### Searching crystals of four elements for a target formation energy

Among 10 crystals of four elements, one is sought whose formation energy is -2.39 eV/atom within 0.09 eV/atom. Calculations with PBEsol in VASP are run on one candidate after another. Earlier calculations give the mean nearest-neighbour distance for each candidate:

```
candidate            mean nearest-neighbour distance (Å)
TiAl2RuW (I4mm)                                    2.624
CsLuSn2O6 (I-42m)                                  2.185
K2GeSnO4 (C2)                                      2.053
Ba2VInO6 (P4/mmm)                                  2.125
Al2GaSbAs2 (P3m1)                                  2.492
NbCrMo2N4 (P-6m2)                                  2.121
Ba2Sc2MnO6 (I4/mmm)                                2.072
Sc2Al2InN5 (Immm)                                  2.119
MnFe3Co2Pt2 (Amm2)                                 2.520
Al3CoNiRu (P4mm)                                   2.494
```

The choice is guided by earlier results for crystals of four elements. There, crystals with a larger mean nearest-neighbour distance mostly had a higher formation energy.

The first candidate is TiAl2RuW. Its formation energy comes out at -0.32 eV/atom. The result is too high. We move to Ba2VInO6, whose mean nearest-neighbour distance is smaller at 2.125 Å, and get -2.44 eV/atom. This crystal meets the target, and we stop.